The aim here is to find the biaxial strain in the (110) plane at which the density of Li2O (antifluorite) reaches 1.99 g/cm³, to within 0.01 g/cm³. This was done with calculations using PBEsol in Quantum ESPRESSO. For this part of the report, the only settings that could be modelled were 0, +1.2, +2.4 and +3.6 %.

The search began with a run at 0 %, giving 2.06 g/cm³.

It is known that stretching a crystal usually lowers its density. As the result up to this point was too high, this pointed towards +1.2 %, which gave 2.03 g/cm³.

A linear estimate based on the last two runs gives about +2.8 %. The nearest available setting is +2.4 %, and there the result is 1.99 g/cm³.

This lies close enough to the target of 1.99 g/cm³, and the search was therefore stopped after three runs.